Calculations with optB88-vdW in SIESTA 5.4.2 are used to find, among 10 crystals that contain germanium, one whose band gap equals 1.54 eV within 0.08 eV. One candidate is calculated at a time. The crystal structures were relaxed beforehand with PBE+D3(BJ).

Listed below is the mean atomic mass of each candidate, which is known beforehand.

| candidate | structure | mean atomic mass (u) |
|---|---|---|
| SiGe3C2O4 | C2 | 33.40 |
| Ge4Te3S5 | Pm | 69.47 |
| Hg2GeO4 | Fddd | 76.83 |
| ZnAl2GeO6 | P-3m1 | 28.80 |
| Ge2CO2 | I-4m2 | 37.85 |
| Si3GeC2O4 | C2 | 24.49 |
| SiGeN2 | P3m1 | 32.18 |
| SiGeCO2 | C222_1 | 28.94 |
| Ge5Se3S7 | P3m1 | 54.97 |
| SiGeP2 | P3m1 | 40.67 |

Earlier results for crystals that contain germanium show that those with a higher mean atomic mass mostly have a smaller band gap. This guides the choice of the next candidate.

The search starts with Ge4Te3S5, which gives 0.00 eV.

This result is too low. A crystal with a lower mean atomic mass is therefore next. This is Ge2CO2, with a mean atomic mass of 37.85 u. It gives 1.31 eV.

A straight line through the last two results puts the target at a mean atomic mass of about 32.30 u. Of the remaining candidates, SiGeN2 comes nearest (32.18 u) and gives 1.53 eV.

The search therefore ends with this crystal, having required three runs in total.